Task: among 13 crystals of four elements, locate one whose transverse speed of sound lies within 0.070 km/s of 1.134 km/s. Each candidate gets its own PET-OMat-S+D3(BJ) calculation in UPET 0.3.1. Below, the table gives each candidate with its mean nearest-neighbour distance from earlier calculations.

```
candidate    structure  mean nearest-neighbour distance (Å)
AlGa4As3P2         R3m                                 2.40
CsInP2S6          Imm2                                 2.29
Ga3SbAsP            Cm                                 2.44
Cs2NaYCl6        Fm-3m                                 2.87
MgZn3Be2Se6       P31m                                 2.33
Hg3TeSeS          P3m1                                 2.66
Sc6AlInN8           Pm                                 2.19
MgCdSn2As4         I-4                                 2.61
Al3GaIn2Sb6         C2                                 2.69
Cs2V2I3Br3       P-3m1                                 2.95
MgZn4Se4S          R3m                                 2.43
Sr2AlIn3S8          Pm                                 2.47
Al2GaSbP2         P3m1                                 2.40
```

Earlier results for crystals of four elements show that those with a larger mean nearest-neighbour distance mostly have a lower transverse speed of sound. This guides the choice of candidates.

Cs2NaYCl6 goes first, with a transverse speed of sound of 1.849 km/s. That is too high, so we move to a crystal with a larger mean nearest-neighbour distance: Cs2V2I3Br3, at 2.95 Å. It gives 1.159 km/s. The result meets the target of 1.134 km/s, so this crystal is the answer.